Adjusting the biaxial strain in the (0001) plane to set the volume per atom of Si3GeSn2C4 (P3m1)

In this section, the biaxial strain in the (0001) plane was sought at which the volume per atom of Si3GeSn2C4 (P3m1) reached 14.18 Å³ to within 0.03 Å³. The runs were made with rev-vdW-DF2 in VASP. Only the settings -2.25, -1.5, -0.75 and 0 % were open to calculation.

The value obtained in the first run, at -2.25 %, was 14.01 Å³.

The value obtained so far was too low. Since stretching a crystal usually gives it more volume, the next run used -0.75 %, which gave 14.40 Å³.

A linear estimate from the last two runs placed the target near -1.60 %. The run was made at the nearest available setting, -1.5 %, and gave 14.20 Å³.

This result met the target of 14.18 Å³ within the tolerance, which ended the search after three runs.